At which strain along [0001] under uniaxial stress does the density of ZnHgTeSe (R3m) equal 6.515 g/cm³, within 0.005 g/cm³? MACE-MPA-0 calculations in MACE are used to answer this. Runs are available at -3, -2, -1 and 0 % and at no intermediate or further settings.

At −3 %, the first calculation gives 6.578 g/cm³. Because stretching a crystal usually lowers its density, a value that is too high indicates which side to search. The next setting was −1 %, and the result was 6.516 g/cm³. This meets the target: at −1 %, the value is 6.516 g/cm³.